Finding the biaxial strain in the (001) plane that gives GaAgTeSe (Cc) the wanted band gap

At which biaxial strain in the (001) plane does the band gap of GaAgTeSe (Cc) reach 0.24 eV, within 0.01 eV? I ran PBEsol calculations in GPAW to find out. For this check, the available settings are -2.4, -1.2, 0, +1.2 and +2.4 %, so the answer has to come from one of those.

Starting point 0 %, result 0.21 eV. The value is below the target, but one run says nothing about the slope. A second run at -1.2 % gives 0.24 eV. That is within the tolerance, so the search stops here.